# Density of crystals that contain antimony: selection of a candidate

The density of 16 crystals that contain antimony is calculated one candidate after another with r2SCAN in VASP, until one is within 0.20 g/cm³ of 4.59 g/cm³.

For all candidates the mean atomic mass is known in advance. The values are:

| candidate | structure | mean atomic mass (u) |
|---|---|---|
| Bi5Sb3Se12 | Pm | 118 |
| Ga2InSb2P | I-4m2 | 88 |
| Ga2InSbP2 | P3m1 | 73 |
| AlGaIn2Sb4 | Cm | 102 |
| In3SbP2 | Pmm2 | 88 |
| Ga2InSb2As | Imm2 | 95 |
| TiNiSb | half-Heusler | 76 |
| Al3GaSb4 | Amm2 | 80 |
| GaSb | CsCl type | 96 |
| InAuSb | Amm2 | 145 |
| Mo3Sb2 | R-3m | 106 |
| Ag2AuSb | P-6m2 | 134 |
| B6Sb2P3N | P3m1 | 35 |
| AlGa2SbAs2 | Cm | 73 |
| Al3SbAs2 | Imm2 | 59 |
| AlIn2SbAs2 | I-4m2 | 88 |

Among crystals that contain antimony, a higher mean atomic mass has mostly gone together with a higher density in earlier results, and the choice was made accordingly.

Starting with Ga2InSb2As, the calculated density is 5.53 g/cm³.

Too high a value calls for a lower mean atomic mass. The next candidate, Ga2InSb2P with 88 u, gives 5.28 g/cm³.

The value exceeds the target. Next is Al3GaSb4, whose mean atomic mass is lower, at 80 u. The result is 4.50 g/cm³.

The search ends here, as this crystal fits the target. In total, three runs were made.